# Lattice parameter c of ScZn2Se3F (P-6m2) as a function of pressure

Calculations with rev-vdW-DF2 in CP2K determine the pressure at which the lattice parameter c of ScZn2Se3F (P-6m2) comes to 9.8353 Å, within 0.0300 Å. The available settings are limited to 0, 2, 4 and 8 GPa.

A first calculation at 0 GPa yields 10.0779 Å. It is known that pressure usually shortens the lattice parameters. The value so far being too high, 2 GPa was chosen next and gave 9.9921 Å. By a straight line through the two latest values, the target lies at about 5.7 GPa. At 4 GPa, the nearest setting, the result is 9.9168 Å. A linear estimate points to roughly 6.2 GPa, so the next run is at the nearest setting, 8 GPa. It gives 9.7814 Å. The target of 9.8353 Å falls between the results of the neighbouring settings 4 GPa and 8 GPa. No setting lies between them, and neither result is within the tolerance. 8 GPa gives the closest value, 9.7814 Å. Linear interpolation estimates the crossing at about 6.4 GPa.